**Screening crystals of space group P3m1 that contain germanium for a target product of resistivity and mean free path**

The target was a product of resistivity and mean free path of 14.519 ×10⁻¹⁶ Ω m², within 0.200 ×10⁻¹⁶ Ω m². The candidates were 11 crystals of space group P3m1 that contain germanium. I calculated one at a time, with PBEsol in the unnamed code. From earlier calculations, the candidates have the following volumes per atom.

| candidate | volume per atom (Å³) |
|---|---|
| WMoGeC | 12.8 |
| TaWGe | 16.9 |
| TiNbGe | 17.0 |
| InAuPdGe | 19.1 |
| WMoGe | 15.4 |
| TiMoGe | 16.1 |
| TaVGe | 16.0 |
| WGeC2 | 12.4 |
| WMoSiGe | 15.1 |
| TaNbGe | 17.7 |
| Ru2SiGe3 | 16.5 |

Earlier results help here. For crystals of space group P3m1 that contain germanium, those with a larger volume per atom mostly show a smaller product of resistivity and mean free path. So the volume per atom guides the search. I started with WMoSiGe, which gave 18.143 ×10⁻¹⁶ Ω m². The value was too high, so the next candidate needed a larger volume per atom. TaNbGe has 17.7 Å³. Its result was 13.581 ×10⁻¹⁶ Ω m². A straight line through the last two results puts the target at a volume per atom of about 17.2 Å³. Of those left, TiNbGe comes nearest, at 17.0 Å³. It gave 14.536 ×10⁻¹⁶ Ω m². The answer is TiNbGe, with 14.536 ×10⁻¹⁶ Ω m². I needed three runs in total.